## Worked example: searching crystals that contain silicon for a target minimum direct gap

Here is a search problem. Which of these 12 crystals that contain silicon has a minimum direct gap of 2.275 eV to within 0.100 eV? We answer it with Quantum ESPRESSO at the WC level, one candidate after another. The structures used here were relaxed beforehand with r2SCAN.

The candidates and their known mean atomic mass are as follows.

```
candidate	structure	mean atomic mass (u)
Na2HgSiO4	C222_1	42
SrAlSiH	P3m1	36
NaLaSi2O6	P4/mmm	31
SrSi6N8	Imm2	25
Ca3SiSe	P3m1	45
SiGe3O8	C2/m	31
Na2CdSiO4	C222_1	31
Ca3SiSe	Imma	45
HfSiO4	P-42_1m	45
ZrSiGeO6	P2	32
Ca3SiS	Imma	36
Si5Ge3	Amm2	45
```

To choose the next candidate, we use a trend from earlier results for crystals that contain silicon: where the mean atomic mass is higher, the minimum direct gap is mostly smaller.

We start with Ca3SiS, which gives 0.577 eV.

This is too low, so a crystal with a lower mean atomic mass is chosen next: SrSi6N8, with a mean atomic mass of 25 u. It gives 3.565 eV.

That's above the target. Next is SiGe3O8, whose mean atomic mass is higher at 31 u, and it gives 2.306 eV.

The result is close enough, so the search can stop here with this crystal.